The task is to find the share of Ga replaced by Al at which MgGa4CdO8 (F-43m) has a bulk modulus of 166 GPa, to within 1 GPa. The calculations use SevenNet-0 in SevenNet. Only the following settings are available for runs: 25, 50, 75 and 100 %.

Starting at 100 %, we find 176 GPa.

The result at the extreme setting exceeds the target, which leaves settings on a single side. Of these, 75 % is the next to run, and it returns 171 GPa.

From a straight line through the last two points we estimate 50 %. The closest setting available is 50 %, giving 166 GPa.

That is within the tolerance, and the search is complete.